Strain along [111] under uniaxial stress needed for a given transverse strain in GaSb (zinc blende)

Goal: find the strain along [111] under uniaxial stress at which the transverse strain of GaSb (zinc blende) reaches -0.310 %, within 0.060 %. Calculations with LDA in GPAW 26.7.0. The available settings are -3, -1.5, +1.5 and +3 %, and no others can be run.

Starting at +3 %: -0.515 %. Current result: too low. Because a crystal that is stretched in one direction usually shrinks across it, +1.5 % is the setting to try next. The run gives -0.281 %.

Close enough to the target of -0.310 %. Search finished. An interpolation puts exactly -0.310 % at roughly +1.69 %.